A search of crystals that contain platinum for a target net spin moment per atom

The task is to find, among 10 crystals that contain platinum, a crystal whose net spin moment per atom is 1.41 μB, allowing a deviation of 0.04 μB. We calculate the candidates one after another with PBE in VASP 6.6.1.

The following table gives the mean nearest-neighbour distance for every candidate. These values were obtained in earlier calculations.

```
candidate           mean nearest-neighbour distance (Å)
CoCuPt2 (P-6m2)                                  2.6507
Co3Pd2Pt2 (I4/mmm)                               2.5845
Fe2Ni2PdPt (P2/m)                                2.5293
MnNiPdPt (Pmmm)                                  2.6750
FePt3B2 (Fmm2)                                   2.3205
Mn5Pd3Pt2 (P2/m)                                 2.7041
MnCoNi3Pt3 (P-4m2)                               2.5919
PtMoPb2H12 (C2/m)                                1.7875
FeCoNiPt (Pmmm)                                  2.5798
Co2Ni8PdPt (Pm)                                  2.4592
```

Earlier results for crystals that contain platinum show that those with a larger mean nearest-neighbour distance mostly have a larger net spin moment per atom. We use this trend to guide our choice.

1. A first calculation is made for Co2Ni8PdPt. The result is 0.79 μB.
2. We are below the target, so we look for a larger mean nearest-neighbour distance. The choice falls on Mn5Pd3Pt2, with 2.7041 Å, which gives 2.22 μB.
3. The last two results define a straight line, which reaches the target at a mean nearest-neighbour distance of approximately 2.5654 Å. The remaining candidate nearest to this is FeCoNiPt, with 2.5798 Å, and it gives 1.40 μB.

With this result we have found the crystal we were looking for, and no further candidates need to be examined.